Our task is to find, among 12 crystals of four elements, a crystal with a maximum zone-centre phonon frequency without LO shift of 277.3 cm⁻¹, within 20.0 cm⁻¹. Each candidate gets its own PET-OMat-S calculation in UPET. The table gives the mean atomic mass of each candidate, which we know from the start:

```
candidate    structure  mean atomic mass (u)
NbAl2Co8Ag        P3m1                 60.52
TiTa2Nb2N5       P-6m2                 66.56
MnFe2CoB4           Pm                 33.60
HfTiCuP3          Pmm2                 63.80
CdPb4Te4S          R3m                148.37
TiV2MoN4          P3m1                 37.72
Li3TaTe2Se2       Cmm2                 76.86
Ba3Sr3Zn2N6        P-6                 63.55
ZrHfV2O8          P422                 41.63
GaIn2Sb2P         Imm2                 95.64
CoNi2Cu3P3        Amm2                 51.10
TiTaMoP3          P3m1                 69.61
```

Earlier results for crystals of four elements show that those with a higher mean atomic mass mostly have a lower maximum zone-centre phonon frequency without LO shift. We use that to pick which candidate to try.

We start with TiTa2Nb2N5, and its maximum zone-centre phonon frequency without LO shift comes out at 644.4 cm⁻¹.

That lands too high. We choose CdPb4Te4S, which has a higher mean atomic mass of 148.37 u, and get 180.6 cm⁻¹.

Since we're below the target, we try GaIn2Sb2P, with its lower mean atomic mass of 95.64 u. It gives 287.3 cm⁻¹.

That matches what we want, so this crystal is our answer.